# Lattice parameter a of CuBr (zinc blende) as a function of pressure

We want the pressure at which CuBr (zinc blende) has a lattice parameter a of 5.6111 Å, give or take 0.0030 Å. I used r2SCAN in GPAW to find it. Any run would have to use one of 0, 0.5, 1, 1.5 and 2 GPa.

Starting at 0.5 GPa, I got 5.6602 Å. Right now the value is too high. Since pressure usually shortens the lattice parameters, I moved to 1 GPa. The value there is 5.6425 Å. A linear estimate through the last two runs points to about 1.89 GPa. 2 GPa is the nearest setting available, and it gives 5.6102 Å. That is close enough to the target of 5.6111 Å, and I stopped there.